**Adjusting the strain along [010] under uniaxial stress to set the density of WMoN2 (Imm2)**

For WMoN2 (Imm2), the goal is a density of 12.29 g/cm³ within 0.01 g/cm³, and PBE calculations in VASP 6.6.1 are used to find the strain along [010] under uniaxial stress that achieves it. Only the settings -2.4, -1.2, 0, +1.2 and +2.4 % were available for the calculations, and any answer must be drawn from them.

The search opens with a run at -2.4 %, which gives 12.53 g/cm³. The value so far was too high. Because stretching a crystal usually lowers its density, the next run used 0 %, which gave 12.41 g/cm³.

Following a linear estimate of about +2.4 % from the last two runs, we take the closest available setting, +2.4 %, which gives 12.28 g/cm³. This meets the target of 12.29 g/cm³ within the tolerance, and the search stops.